## Adjusting the biaxial strain in the (001) plane to set the in-plane stress of Zn2CdHgTe4 (Cm)

The aim was to find the biaxial strain in the (001) plane that brings the in-plane stress of Zn2CdHgTe4 (Cm) to -0.30 GPa, within a tolerance of 0.06 GPa, on the basis of PBEsol calculations carried out in Quantum ESPRESSO. Runs can be carried out only at -1, -0.5, +0.5 and +1 %, with no intermediate settings.

The first run, at +1 %, gives 0.61 GPa. So far the value is too high. It is known that more stretching needs more tensile stress, and the search therefore continues with +0.5 %, for which we obtain 0.30 GPa.

The linear estimate based on the last two runs is about -0.47 %, and the closest setting that can be used, -0.5 %, gives -0.33 GPa. This value is within the tolerance, so the search ends after three runs.